We search 8 single layers for an in-plane Young's modulus of 101.59 N/m, within 4.00 N/m, running PW91 in GPAW on a single candidate at each step. For each candidate, earlier calculations supply the mean nearest-neighbour distance, shown in the table that follows.

\begin{tabular}{lr}
\hline
candidate & mean nearest-neighbour distance (Å) \\
\hline
In2SeS & 2.61 \\
PtS2 & 2.40 \\
CaI2 & 3.16 \\
PtSe2 & 2.53 \\
PtO2 & 2.05 \\
GeI2 & 3.03 \\
MoS2 & 2.41 \\
PtTe2 & 2.70 \\
\hline
\end{tabular}

The search draws on earlier results for single layers, which show that a larger mean nearest-neighbour distance mostly comes with a lower in-plane Young's modulus. The search begins with MoS2. Its in-plane Young's modulus comes out at 122.50 N/m. This is too high, so the next candidate has a larger mean nearest-neighbour distance: In2SeS, at 2.61 Å. It gives 50.82 N/m. A linear estimate from the last two results points to a mean nearest-neighbour distance near 2.47 Å. The closest remaining candidate is PtSe2, at 2.53 Å, and it yields 66.35 N/m. The search ends here without a match. The results so far and the search rule place the wanted crystal at mean nearest-neighbour distance between 2.41 Å and 2.53 Å, but none of the untried candidates falls in that range. The closest result is that of MoS2, at 122.50 N/m.